**Dependence of the minimum direct gap of ZrO2 (fluorite) on pressure**

For ZrO2 (fluorite), we seek the pressure giving a minimum direct gap of 3.876 eV, with a tolerance of 0.010 eV, from LDA calculations carried out in CP2K 2026.2. Calculations are available only at 0, 4, 8, 12 and 16 GPa.

A first run at 0 GPa returns 3.841 eV. At the extreme setting the first result was too low, which leaves settings on one side only. The next run, at 4 GPa, gave 3.895 eV. The target of 3.876 eV lies between the results for 0 GPa and 4 GPa, which are neighbouring settings, but neither is within the tolerance. The closer one is 4 GPa, with 3.895 eV. Linear interpolation between the two reaches the target at about 2.6 GPa.